# Selecting from crystals of the CdI2 type by Fermi velocity

The goal is a Fermi velocity of 6.571 ×10⁵ m/s, within 0.080 ×10⁵ m/s. We test 10 crystals of the CdI2 type one by one, using LDA in Elk. The crystal structures were relaxed with PBE+D3(BJ) beforehand. The mean atomic mass is known for every candidate. It is listed below.

| candidate | mean atomic mass (u) |
|---|---|
| HfTe2 | 145 |
| NbSe2 | 84 |
| PtTe2 | 150 |
| TaSe2 | 113 |
| WS2 | 83 |
| MoSe2 | 85 |
| TiTe2 | 101 |
| RhTe2 | 119 |
| RuSe2 | 86 |
| ZrTe2 | 115 |

For crystals of the CdI2 type, mean atomic mass and Fermi velocity mostly rise together in earlier results. A higher mean atomic mass therefore suggests a higher Fermi velocity.

For WS2, the first candidate, the Fermi velocity is 4.578 ×10⁵ m/s. Since this is too low, a crystal with a higher mean atomic mass is taken next: RhTe2, with a mean atomic mass of 119 u, which gives 6.579 ×10⁵ m/s. The tolerance is met. The search is complete after two runs.